We seek the pressure at which ScAlP2 (P3m1) attains a density of 2.61 g/cm³, within 0.01 g/cm³, using LDA calculations in CP2K 2026.2. Calculations are, however, available only at 0, 1, 2 and 4 GPa, so the answer must be drawn from these settings alone.

Starting at 0 GPa, one obtains 2.48 g/cm³. Because pressure raises the density, a value that is too low indicates which side of the range to explore. The next run, at 1 GPa, yields 2.52 g/cm³. A straight line through the last two runs reaches the target at about 3.2 GPa. The nearest available setting is 4 GPa, which gives 2.61 g/cm³. This agrees with the target of 2.61 g/cm³ to within the tolerance, and the search ends after three runs.